# Adjustment of biaxial strain in the (001) plane to meet a mean nearest-neighbour distance specification for TiWO4 (Cmmm)

Question: at which biaxial strain in the (001) plane does the mean nearest-neighbour distance of TiWO4 (Cmmm) reach 1.9640 Å, within 0.0020 Å? Calculations with PET-OMAD-S in UPET are used to answer it. Only the following settings can be checked: -1.5, -0.75, 0, +0.75 and +1.5 %.

A first calculation at 0 % returns 1.9722 Å.

The value so far is too high. Since stretching a crystal usually moves its atoms apart, the next run moves to -0.75 %, which gives 1.9631 Å.

The result meets the target (1.9640 Å) within tolerance. Search complete.

An exact value of 1.9640 Å would correspond to roughly -0.676 %, interpolated between runs.